The question: which of 13 crystals of three elements has an effective hole mass of 5.1 mₑ, within 0.2 mₑ? We calculate the effective hole mass with PBE in VASP, one candidate at a time. The geometries come from an earlier relaxation with LDA. We start from known values. Earlier calculations give the following minimum direct gaps:

\begin{tabular}{lrr}
\hline
candidate & structure & minimum direct gap (eV) \\
\hline
Ta3SbO10 & Pmm2 & 2.206 \\
Ge5Te4S & Cm & 0.387 \\
TaNbO5 & Pmc2\_1 & 2.775 \\
ScInN2 & Pmmn & 2.038 \\
Al2AsP & P3m1 & 1.818 \\
Si3Ge3N8 & Imm2 & 2.338 \\
TiSiO4 & Cmmm & 1.123 \\
W2Pb3O9 & R-3c & 2.950 \\
Ga2BP3 & Cc & 1.487 \\
Ca3W2O9 & R-3c & 3.285 \\
Zr3Si5C8 & P-4 & 0.381 \\
Ga2AsP & P3m1 & 0.774 \\
InAsO4 & Cmcm & 2.083 \\
\hline
\end{tabular}

The choice is guided by earlier results for crystals of three elements, in which those with a larger minimum direct gap mostly have a larger effective hole mass. We begin with InAsO4, which gives 1.6 mₑ. Below the target, so we choose W2Pb3O9, whose minimum direct gap of 2.950 eV is larger, and obtain 0.8 mₑ. For W2Pb3O9, the value went the wrong way despite the rule of thumb. Clearly the minimum direct gap does not decide everything, and the search continues. Since the result is below the target, we pick Ca3W2O9, with a larger minimum direct gap of 3.285 eV. Result: 5.1 mₑ. So this is the crystal we wanted, and the search ends here.